Calculations with PBEsol in VASP locate the pressure at which the elastic constant C11 of C (diamond) comes to 1100.32 GPa, accepting a deviation of 3.00 GPa. We compute this quantity only at 0, 3, 6, 9 and 12 GPa.

The first run, at 12 GPa, gives 1128.57 GPa.
The search starts at one end of the range, where the value turns out too high. The remaining settings all lie on one side, and the run with 9 GPa returns 1113.96 GPa.
Drawing a straight line through the two latest results places the target at about 6.2 GPa. At the nearest setting, 6 GPa, we find 1099.14 GPa.
This result lies within the tolerance, and the search ends.